# Picking one of the films that contain gallium by its ionisation energy

Among 9 films that contain gallium, we want one whose ionisation energy is 5.157 eV, within 0.060 eV. The ionisation energy comes from PBE calculations in GPAW 26.7.0, one crystal at a time. Structure relaxation was a separate step. It used another method, LDA.

We already know the band gap of every candidate from earlier calculations:

| candidate | crystal structure | film | band gap (eV) |
|---|---|---|---|
| GaInO3(10-10) | P6_3/mmc | 11.4 Å | 1.2 |
| Al2Ga3P5(010) | Cm | 7.7 Å | 1.3 |
| Ga2BiAs(11-20) | R3m | 10.5 Å | 0.3 |
| GaBSbAs(11-20) | R3m | 7.6 Å | 0.6 |
| Ga2SbP(11-20) | – | 8 Å, Sb at the surface | 0.9 |
| GaInTe2(11-20) | R-3m | 4.2 Å | 0.4 |
| GaP(10-10) | wurtzite | 13.2 Å | 1.3 |
| Ga2O3(100) | C2/m | 11.8 Å | 2.5 |
| Ga3SbAs2(10-10) | – | 10 Å, Sb at the surface | 0.3 |

Earlier results for films that contain gallium show a pattern. Those with a larger band gap mostly have a higher ionisation energy. This guides our choice.

We start with GaInO3(10-10). Its ionisation energy comes out as 5.895 eV. The result is too high. Next comes a crystal with a smaller band gap. We take GaInTe2(11-20) (0.4 eV) and get 5.113 eV. So this crystal is the one we wanted. We stop.